## Which biaxial strain in the (010) plane gives ZrHfW2P4 (Pmm2) the volume per atom we want?

The task is to find the biaxial strain in the (010) plane at which ZrHfW2P4 (Pmm2) has a volume per atom of 15.829 Å³, within 0.020 Å³. I use PBE in CP2K for the calculations. Keep in mind that the calculations cover just -2.25, -1.5, -0.75 and 0 %. Values in between were not computed.

My first run, at -1.5 %, gives 15.965 Å³. The value so far is too high. Since stretching a crystal usually gives it more volume, I know which side to search on, and I try -2.25 % next. It gives 15.829 Å³. Close enough: the search finishes here, after two runs in total.